We look among 12 films with (100) faces that contain phosphorus for a work function of 4.668 eV, within 0.050 eV. The work function is computed for a single candidate at a time, using PBEsol in GPAW 26.7.0. For each candidate, the mean nearest-neighbour distance comes from earlier calculations. They are listed here.

\begin{tabular}{lrrr}
\hline
candidate & crystal structure & film & mean nearest-neighbour distance (Å) \\
\hline
SnP(100) & I4mm & 7.6 Å & 2.58 \\
WP2(100) & Cmc2\_1 & 9.5 Å & 2.27 \\
MnP(100) & Pnma & 7.7 Å & 2.26 \\
AlBP2(100) & C2/m & 11.8 Å & 2.01 \\
SrSnP(100) & P4/nmm & 10.8 Å & 2.63 \\
NbAsP(100) & C2/m & 4.0 Å & 2.34 \\
Ta2AsP(100) & Imm2 & 6.7 Å & 2.48 \\
InB2P3(100) & Imm2 & 5.1 Å & 2.04 \\
AlSn2P3(100) & – & 12 Å, Al at the surface & 2.48 \\
CeIr2P2(100) & P4/nmm & 8.2 Å & 2.46 \\
Ru3SbP2(100) & – & 8 Å, Sb at the surface & 2.38 \\
NbPSe(100) & Immm & 6.9 Å & 2.44 \\
\hline
\end{tabular}

The choice follows a trend seen in earlier results for films with (100) faces that contain phosphorus. In these crystals, the work function mostly falls as the mean nearest-neighbour distance rises. A larger mean nearest-neighbour distance usually means a smaller work function. The first candidate is NbPSe(100). Its work function comes out at 4.821 eV. The result is above the target. We turn to a crystal with a larger mean nearest-neighbour distance: AlSn2P3(100), at 2.48 Å. Its result is 4.704 eV. That is close enough to 4.668 eV. The search among the crystals ends here.